Crystals of three elements selected by their transverse speed of sound

Among 12 crystals of three elements, we search for one whose transverse speed of sound equals 1.81 km/s to within 0.10 km/s. Each candidate is calculated in turn with r2SCAN in the unnamed code.

Earlier calculations provide the volume per atom for all of the candidates, summarised in the table that follows.

```
candidate          volume per atom (Å³)
Fe2Si3Ge (I4mm)                    12.6
WMoSi4 (Cmmm)                      13.4
TaNb2C3 (P-3m1)                    11.2
BeTeO4 (I-4)                       14.8
TiAlAg2 (P4mm)                     16.5
CsRb3F4 (Pm-3m)                    23.7
NbVC (P3m1)                        12.5
ZrCo2Si2 (I4/mmm)                  13.3
TlAgTe (Pnma)                      28.5
HfGeO4 (P2_1/c)                    10.9
TaNb2Ru3 (P4/mmm)                  15.8
Mg2Cd3Se5 (I-4m2)                  27.8
```

For crystals of three elements, earlier results indicate that the transverse speed of sound is mostly lower where the volume per atom is larger. This relation helps in choosing which candidate to try.

1. For TlAgTe, the first candidate, the calculated transverse speed of sound is 1.16 km/s.
2. Since the value is too low, we move to a crystal with a smaller volume per atom, namely CsRb3F4 at 23.7 Å³. Its result is 1.77 km/s.

That crystal meets the target within the tolerance, so the search concludes here, having taken two runs.